I ask at which strain along [010] under uniaxial stress the uniaxial stress of TiNbV2O8 (P2/m) reaches 4.81 GPa, within 0.50 GPa, and answer it with MACE-MPA-0 calculations in MACE. Only the settings -2, -1, +1 and +2 % are open to calculation.

At +1 % the result is 2.34 GPa.

I next try +2 %, because the current value is too low and more stretching needs more tensile stress. The run gives 4.66 GPa.

This is within the tolerance, so I stop here.